Search over thickness of a film with (100) faces for a target ionisation energy in GeO2 (rutile)

Calculations with PBE+D3(BJ) in Quantum ESPRESSO were run to find the thickness of a film with (100) faces that brought the ionisation energy of GeO2 (rutile) to 8.29 eV within 0.01 eV. All calculations used structures previously relaxed at the PBEsol level. Runs were possible only at 4.4, 8.9, 13.3 and 17.7 Å.

The search started at 8.9 Å, which gave 8.39 eV.

This was too high. With only one run, the direction was not yet known, so a second run was made at 17.7 Å. It gave 8.26 eV.

The target lay between the results at 8.9 Å and 17.7 Å, so 13.3 Å was run next. It gave 8.29 eV.

That value lay within the tolerance, and the search was closed.